# Which of the crystals of three elements has the wanted effective electron mass

Among 9 crystals of three elements, I looked for one with an effective electron mass of 0.58 mₑ, within 0.02 mₑ. I calculated the effective electron mass with r2SCAN in GPAW, one candidate at a time. All structures come from an earlier relaxation with PBEsol, and I used them as they were. For reference, this table shows the minimum direct gap of each candidate from earlier calculations.

| candidate | minimum direct gap (eV) |
|---|---|
| VCoSi (half-Heusler) | 1.40 |
| Mg2SiO4 (spinel) | 5.98 |
| CaWO4 (I4_1/amd) | 4.78 |
| ZnBeS2 (P-4m2) | 3.61 |
| ZrGeO4 (I-4m2) | 3.93 |
| RbLiO (P4/nmm) | 1.51 |
| Ga5In3N8 (Pm) | 1.22 |
| AlGa2As3 (P3m1) | 1.31 |
| In3As2P (I-4m2) | 0.42 |

Among crystals of three elements, the earlier calculations mostly pair a larger minimum direct gap with a larger effective electron mass. I applied this rule only to crystals of three elements when choosing the next candidate.

The first candidate was In3As2P. Its effective electron mass came out as 0.03 mₑ. That is too low, so I moved to a crystal with a larger minimum direct gap: ZnBeS2, at 3.61 eV. It gave 0.41 mₑ. From a linear estimate through the last two results, the target lies near a minimum direct gap of 5.04 eV. The closest remaining candidate is CaWO4, at 4.78 eV. It gave 1.16 mₑ. The last two results place the target at a minimum direct gap of about 3.88 eV on a straight line. Nearest among the remaining crystals is ZrGeO4 (3.93 eV), which gave 0.61 mₑ. After four runs, I stopped the search without a match. Judging from the results so far and the rule that guided the search, the wanted crystal should have a minimum direct gap between 3.61 eV and 3.93 eV, but none of the untried candidates lies in that range. The closest result was that of ZrGeO4, at 0.61 mₑ.